Finding the pressure that gives BiSe (rock salt) a chosen density

The question is which pressure gives BiSe (rock salt) a density of 8.325 g/cm³, with a tolerance of 0.010 g/cm³. Runs with PET-OMat-S in UPET 0.3.1 settle it. The setting must come from the list 0, 1, 2 and 3 GPa, as these are the only values at which a run is possible.

The search opens with a run at 0 GPa. It yields 8.245 g/cm³. So far the value is too low. Given that pressure raises the density, the search turns to 2 GPa, where the calculation yields 8.396 g/cm³.

The last two runs, joined by a straight line, point to roughly 1.1 GPa. We choose 1 GPa, the nearest available setting, and find 8.326 g/cm³. With this value inside the tolerance, the search stops. It takes three runs in all.